# Which of the crystals of space group P-6m2 has the wanted elastic constant C13

An elastic constant C13 of 67.8 GPa, to within 5.0 GPa, is wanted from among 16 crystals of space group P-6m2. The elastic constant C13 is worked out in SevenNet with SevenNet-l3i5, one crystal at a time.

The volume per atom of every candidate is already known from earlier calculations. The values are these.

| candidate | volume per atom (Å³) |
|---|---|
| Co3Cu5 | 12.392 |
| HfNbN2 | 11.405 |
| MgAg4Ge | 18.372 |
| Cu5Sn3 | 17.082 |
| VTl2CS | 19.092 |
| HfCrN2 | 10.463 |
| LuY2ScO6 | 14.355 |
| La2LuScO6 | 15.746 |
| InNi4Si | 12.312 |
| AlCo4Ge | 11.570 |
| Ga2CO | 11.856 |
| Al3Cu5 | 13.674 |
| AgAu2Pd | 17.431 |
| Li2Zn2AgAu | 16.174 |
| Sr4Al3GaGe4 | 25.729 |
| TaMoC2 | 10.979 |

Among crystals of space group P-6m2, a larger volume per atom has mostly gone with a lower elastic constant C13 in earlier results. The search uses this as a guide, within crystals of space group P-6m2. For HfNbN2, the first candidate, the elastic constant C13 is 144.1 GPa. Since the value is too high, VTl2CS is chosen for its larger volume per atom of 19.092 Å³. Its result is 12.8 GPa. Linear estimate from the last two results: a volume per atom of about 15.872 Å³. The closest remaining candidate is La2LuScO6, at 15.746 Å³. It gives 91.3 GPa. A straight line through the last two results puts the target at a volume per atom of about 16.748 Å³. Of those left, Cu5Sn3 comes nearest (17.082 Å³) and gives 66.3 GPa. The crystal matches the target of 67.8 GPa, so no further crystals need checking.